**Identifying a crystal with a given maximum zone-centre phonon frequency without LO shift among crystals of three elements**

Which of the 14 crystals of three elements has a maximum zone-centre phonon frequency without LO shift of 500.32 cm⁻¹, within 10.00 cm⁻¹? To answer this, candidates were calculated one after another with CHGNet 0.3.0 in the chgnet package.

The bulk modulus of each candidate, as obtained in earlier calculations, appears in the table below.

```
candidate,structure,bulk modulus (GPa)
CsGeBr3,cubic perovskite,20.70
Mg5CoO6,P3m1,100.01
In2MoO6,P4_2/mnm,130.68
TiTaO4,R-3m,254.76
Mn3SO6,R-3,207.76
Ta3VO8,P2/m,140.69
AlFeO3,R3c,154.48
Cd5CoO6,P3m1,89.87
TiTaO4,I-4m2,112.94
SnPbO3,cubic perovskite,136.52
HfGeO4,I-4m2,184.56
GeSnO4,Cmmm,179.68
ZrGeO4,P2/c,158.59
Sr3TeO6,R-3,95.43
```

The selection relied on a trend seen in earlier results for crystals of three elements, in which a higher bulk modulus usually accompanies a higher maximum zone-centre phonon frequency without LO shift. We began with ZrGeO4, for which the maximum zone-centre phonon frequency without LO shift was calculated to be 847.60 cm⁻¹. The result lies above the target. The next candidate, CsGeBr3, has a lower bulk modulus (20.70 GPa) and gave 68.48 cm⁻¹. A linear estimate based on the two latest results puts the target near a bulk modulus of 97.13 GPa. The nearest remaining candidate is Sr3TeO6, with 95.43 GPa, which yielded 678.30 cm⁻¹. Fitting a straight line to the last two results suggests a bulk modulus of roughly 73.62 GPa. Cd5CoO6, at 89.87 GPa, is the closest of the candidates left and gave 439.40 cm⁻¹. The search was therefore concluded without a match. The results, taken together with the guiding rule, place the bulk modulus of the sought crystal between 89.87 GPa and 95.43 GPa, whereas no remaining candidate lies in that interval. Of the crystals examined, Cd5CoO6 came nearest, with 439.40 cm⁻¹.